**Target volume per atom in crystals of the Cu3Au type: candidate search**

The question is which of 9 crystals of the Cu3Au type reaches a volume per atom of 12.260 Å³ within 0.200 Å³. Calculations with WC in GPAW address one candidate at a time.

For each candidate the mean atomic mass is known in advance:

```
candidate  mean atomic mass (u)
Ni3Pd                        71
NbZn3                        72
Fe3Ge                        60
Ni3Au                        93
Au3Sn                       177
MnCu3                        61
Ag3Pt                       130
AuPd3                       129
MgAu3                       154
```

Earlier results for crystals of the Cu3Au type show that those with a higher mean atomic mass mostly have a larger volume per atom. This guides the choice of candidates.

The first candidate is NbZn3, with a volume per atom of 14.613 Å³.

Too high. Next is Fe3Ge, with the lower mean atomic mass of 60 u, giving 11.680 Å³.

Linear estimate: target at mean atomic mass ≈ 62 u. The closest remaining candidate, MnCu3 at 61 u, gives 12.146 Å³.

This crystal is the one sought. Search complete.